## Which of the crystals of three elements has the wanted effective electron mass

Which of 10 crystals of three elements has an effective electron mass of 0.146 mₑ, within 0.020 mₑ? The effective electron mass is calculated for one candidate at a time with PBE+D3(BJ) in GPAW with local orbitals. Earlier calculations give the minimum direct gap for each candidate. They are listed below.

| candidate | structure | minimum direct gap (eV) |
|---|---|---|
| Sn5Se7S3 | Cm | 0.669 |
| Ga3Te2Se | Cm | 0.790 |
| LiAuI4 | P2_1/c | 0.535 |
| In2SeS | R3m | 0.548 |
| Bi2TeSe2 | R-3m | 0.555 |
| SnSeS | P2_1/m | 0.921 |
| ZnCd2Cl6 | C2/m | 3.801 |
| GaInSe2 | R3m | 0.301 |
| BiSbTe3 | Pmc2_1 | 0.380 |
| GaInS2 | P3m1 | 0.922 |

Among crystals of three elements, those with a larger minimum direct gap mostly have a larger effective electron mass. Earlier results show this. The search uses it.

The search starts with Ga3Te2Se. The result is 0.188 mₑ.

The result lies above the target. Next is Bi2TeSe2, with a smaller minimum direct gap of 0.555 eV. It gives 0.127 mₑ.

This crystal is the one sought. No further candidates need checking.